Which of 14 crystals of space group C2/m that contain nitrogen has a band gap of 2.9 eV, within 0.1 eV? I calculate the band gap with HSE06@PBE in GPAW 26.7.0, one candidate at a time. All structures come from an earlier relaxation with PBEsol. As a guide, here is the known mean atomic mass of each candidate.

| candidate | mean atomic mass (u) |
|---|---|
| NaN3 | 16.3 |
| Hf4SiGeN8 | 66.2 |
| SiGe4SnN8 | 39.2 |
| YAlN2 | 36.0 |
| YAl6GaN8 | 27.0 |
| YAlInN3 | 45.5 |
| Y2Al4GaInN8 | 36.4 |
| YAlGaN3 | 37.9 |
| HfWN2O2 | 70.4 |
| ZrSi4GeN8 | 27.7 |
| Y2InN3 | 55.8 |
| Zr2N2O | 45.3 |
| Bi4BrNO4 | 99.4 |
| ZrWN2O2 | 55.8 |

Within crystals of space group C2/m that contain nitrogen, the earlier data show that a higher mean atomic mass usually means a smaller band gap. This guides which crystal I look at next.

1. I start with SiGe4SnN8, whose band gap comes out as 2.7 eV.
2. The result lies below the target. Next I take YAlN2, with a lower mean atomic mass of 36.0 u, and obtain 3.1 eV.
3. Since the value is too high, I choose a crystal with a higher mean atomic mass, namely YAlGaN3 at 37.9 u. Its result is 2.9 eV.

With this crystal I have found the one with 2.9 eV, after three runs in all.